# Which of the point defects in crystals that contain aluminium has the wanted substitution energy

Goal: find, among 13 point defects in crystals that contain aluminium, a crystal whose substitution energy is 6.4 eV within 0.2 eV. Calculations use PET-OMat-S in UPET, one candidate at a time. Known changes in volume per atom of the candidates, taken from earlier calculations:

<table>
<tr><th>candidate</th><th>crystal structure</th><th>defect</th><th>change in volume (%)</th></tr>
<tr><td>AlGaBiSb</td><td>P3m1</td><td>Zn-doped, +0.75% biaxial strain in the (0001) plane, cell of 36 atoms</td><td>−0.20</td></tr>
<tr><td>Al5InSb6</td><td>Pm</td><td>Se-doped, cell of 24 atoms</td><td>−1.15</td></tr>
<tr><td>AlGa2PN2</td><td>Cm</td><td>Si-doped, cell of 24 atoms</td><td>−0.44</td></tr>
<tr><td>Al4GaSbAs4</td><td>R3m</td><td>Te-doped, cell of 30 atoms</td><td>2.10</td></tr>
<tr><td>ScAlO3</td><td>Pnma</td><td>Ga-doped, cell of 40 atoms</td><td>−0.38</td></tr>
<tr><td>AlAgTe2</td><td>I-42d</td><td>Ga-doped, cell of 32 atoms</td><td>0.09</td></tr>
<tr><td>Al7GaN8</td><td>Cmmm</td><td>Cd-doped, cell of 32 atoms</td><td>3.66</td></tr>
<tr><td>AlNi</td><td>CsCl type</td><td>Ge-doped, cell of 32 atoms</td><td>0.20</td></tr>
<tr><td>CsAlO2</td><td>I4_1/amd</td><td>Ge-doped, −1% biaxial strain in the (001) plane, cell of 32 atoms</td><td>0.61</td></tr>
<tr><td>Al2Ga3N5</td><td>Cm</td><td>Sn-doped, cell of 30 atoms</td><td>2.56</td></tr>
<tr><td>Li5Al4</td><td>P-3m1</td><td>Pb-doped, cell of 36 atoms</td><td>2.69</td></tr>
<tr><td>Al2Pt</td><td>antifluorite</td><td>Si-doped, cell of 24 atoms</td><td>−0.83</td></tr>
<tr><td>Al2AsP</td><td>P3m1</td><td>In-doped, cell of 36 atoms</td><td>1.24</td></tr>
</table>

Guiding the choice: in earlier results for point defects in crystals that contain aluminium, those with a larger change in volume per atom mostly had a higher substitution energy.

A first calculation on Sn-doped Al2Ga3N5 returns 3.9 eV. With the value too low, Cd-doped Al7GaN8 comes next for its larger change in volume per atom of 3.66 %, and it gives 6.3 eV. This is the crystal we were looking for, so the search stops here.